# Searching films with (001) faces for a target electron affinity

The aim is to find, among 13 films with (001) faces, one whose electron affinity is 4.005 eV to within 0.100 eV. Each candidate is calculated in turn with PBEsol, using GPAW.

The table below lists the band gap for each candidate, taken from earlier calculations.

```json
[
  {"candidate": "Ba2SnO4(001)", "crystal structure": "I4/mmm", "film": "6.6 Å", "band gap (eV)": 2.368},
  {"candidate": "InS(001)", "crystal structure": "Pnnm", "film": "5.9 Å", "band gap (eV)": 0.737},
  {"candidate": "Ge3Sn(001)", "crystal structure": "C2/m", "film": "7.2 Å, H-capped", "band gap (eV)": 0.989},
  {"candidate": "LaTaO4(001)", "crystal structure": "P2_1/c", "film": "11.5 Å", "band gap (eV)": 3.848},
  {"candidate": "AlN(001)", "crystal structure": "rock salt", "film": "4.0 Å", "band gap (eV)": 3.008},
  {"candidate": "InI(001)", "crystal structure": "–", "film": "12 Å, In at the surface", "band gap (eV)": 1.435},
  {"candidate": "KF(001)", "crystal structure": "rock salt", "film": "10.6 Å", "band gap (eV)": 5.346},
  {"candidate": "MgSnO3(001)", "crystal structure": "C2/m", "film": "12.0 Å", "band gap (eV)": 2.112},
  {"candidate": "PbF2(001)", "crystal structure": "P2_12_12_1", "film": "12.1 Å", "band gap (eV)": 4.116},
  {"candidate": "Al2Ge2O7(001)", "crystal structure": "C2/c", "film": "13.7 Å", "band gap (eV)": 3.245},
  {"candidate": "PbSO3(001)", "crystal structure": "Pnma", "film": "10.2 Å", "band gap (eV)": 3.407},
  {"candidate": "TiO2(001)", "crystal structure": "–", "film": "9 Å, O at the surface", "band gap (eV)": 2.646},
  {"candidate": "MgSiO3(001)", "crystal structure": "C2/m", "film": "11.0 Å", "band gap (eV)": 2.750}
]
```

Among films with (001) faces, a larger band gap has mostly gone with a smaller electron affinity in earlier results. We use that to guide the choice.

1. Our first calculation is for LaTaO4(001) and gives 1.852 eV.
2. That is too low, so a crystal with a smaller band gap is next: MgSnO3(001), whose band gap is 2.112 eV. It gives 5.012 eV.
3. Drawing a straight line through the last two points, the target should sit at a band gap near 2.665 eV. The closest remaining candidate is TiO2(001) at 2.646 eV, which gives 4.000 eV.

With that, the crystal we were after is found, after three runs.